**Matching a wanted density of states near the Fermi level within crystals that contain hafnium**

I looked for a crystal among 8 crystals that contain hafnium whose density of states near the Fermi level is 0.263 states/eV per atom to within 0.010 states/eV per atom, computing one at a time with LDA+SOC in GPAW 26.7.0. Relaxation was done separately, with PBE+D3(BJ). Each candidate's mean atomic mass is known in advance:

```
candidate  structure  mean atomic mass (u)
HfPtTe4         P2/m                   147
HfPtSe3S        P3m1                   107
HfTe2      CdI2 type                   145
HfTeS           P3m1                   113
HfTeSe         P-6m2                   128
HfTeSe          P3m1                   128
HfSiTe        P4/nmm                   111
HfWSe2S2        P3m1                    97
```

Going by past results for crystals that contain hafnium, those with a higher mean atomic mass mostly show a higher density of states near the Fermi level, and the candidate is chosen accordingly.

First up: HfPtTe4, giving 0.468 states/eV per atom. Too high. A lower mean atomic mass should help, so HfTeS (113 u) comes next and yields 0.247 states/eV per atom. Fell short. Next, HfTeSe (P3m1), whose mean atomic mass is higher at 128 u, gives 0.260 states/eV per atom. So this one matches 0.263 states/eV per atom, and the search ends here.